Among 13 crystals of four elements, a crystal is sought whose density equals 5.85 g/cm³ to within 0.10 g/cm³. Candidates are calculated one after the other with MACE-MPA-0 in MACE 0.3.16. The table below lists the candidates together with their mean atomic masses, which are already known.

```
candidate           mean atomic mass (u)
CaPbSb4O12 (P-31m)                 51.46
Ba2CaTi3O9 (Amm2)                  40.16
MgGePN (P3m1)                      35.48
Sc2SnPbO6 (P4/mmm)                 51.18
Gd2ScAlO6 (P4/mmm)                 48.24
BaSrZr2O6 (Pm)                     50.34
GaIn2SbAs2 (P-3m1)                 95.16
AlAgMo2O8 (P2)                     37.90
CaZnCd2O4 (P1)                     49.28
Ga4InSbAs4 (R3m)                   81.52
TaPb2BiO6 (Amm2)                   90.03
BaPdS2O (Cmcm)                     64.77
SnPbSeO2 (I4mm)                    87.38
```

The choice is guided by earlier results for crystals of four elements, in which those with a higher mean atomic mass mostly also have a higher density.

1. The search begins with Sc2SnPbO6, which gives 5.74 g/cm³.
2. This is too low, so a crystal with a higher mean atomic mass is taken next: CaPbSb4O12, whose mean atomic mass is 51.46 u. It gives 5.87 g/cm³.

This crystal is therefore the one sought, and the search ends.